Identifying, among oxygen-doped crystals that contain nitrogen, a crystal of given change in volume per atom

The aim is to identify, among 8 oxygen-doped crystals that contain nitrogen, a crystal whose change in volume per atom is 0.22 % within 0.05 %. Candidates are calculated sequentially with PBE, using VASP 6.6.1.

For each candidate, the distance to the site's neighbours from earlier calculations is given in the following table.

| candidate | crystal structure | defect | mean distance to neighbours (Å) |
|---|---|---|---|
| HfMoCN | P3m1 | O-doped, cell of 36 atoms | 2.2880 |
| B2PN | Cm | O-doped, cell of 24 atoms | 1.9875 |
| Si2GeN4 | Cc | O-doped, cell of 28 atoms | 1.8827 |
| AlIn2N3 | P3m1 | O-doped, cell of 36 atoms | 2.1872 |
| HfN | rock salt | O-doped, cell of 54 atoms | 2.3448 |
| Hf3Si3N8 | R-3m | O-doped, cell of 28 atoms | 2.1046 |
| GaAl3N4 | Pm | O-doped, cell of 32 atoms | 2.0253 |
| B4PN3 | Cm | O-doped, cell of 32 atoms | 1.7831 |

Earlier results for oxygen-doped crystals that contain nitrogen show that those with a larger distance to the site's neighbours mostly have a smaller change in volume per atom. This guides the choice of candidates.

The first candidate is O-doped AlIn2N3, with a calculated change in volume per atom of 0.90 %.

With the value too high, the next choice is O-doped HfMoCN, whose distance to the site's neighbours of 2.2880 Å is larger. The calculation gives 0.19 %.

The value is within the tolerance of the target, so this is the crystal that was looked for, and two runs were needed.